**Effective electron mass of crystals of four elements: search for a set value**

We seek, among 9 crystals of four elements, one whose effective electron mass is 0.26 mₑ within 0.01 mₑ, calculating the effective electron mass of one candidate at a time with r2SCAN in the unnamed code.

Earlier calculations give the following values of band gap for the candidates.

| candidate | band gap (eV) |
|---|---|
| LaSc3InN5 (Imm2) | 0.51 |
| Ba2TiPbO6 (P4mm) | 1.44 |
| Zn3BeSeS3 (R3m) | 2.94 |
| HfSiGe2O8 (C2/m) | 3.17 |
| MgSnAsP (I2_12_12_1) | 1.37 |
| Mg2Cd2TeS3 (Cm) | 1.46 |
| Cs2RbSn3I9 (P-3m1) | 0.45 |
| Sc2GaInO6 (R3) | 3.96 |
| Ba3ZrHf2O9 (P-3m1) | 4.01 |

In earlier results for crystals of four elements, the effective electron mass is mostly larger where the band gap is larger. This is used to select among the candidates.

Starting with Sc2GaInO6, the effective electron mass comes out as 0.44 mₑ.

Too high, so a crystal with a smaller band gap is next: Zn3BeSeS3, with band gap 2.94 eV. It gives 0.26 mₑ.

The result matches the target 0.26 mₑ, so this is the crystal looked for. The search stops after two runs.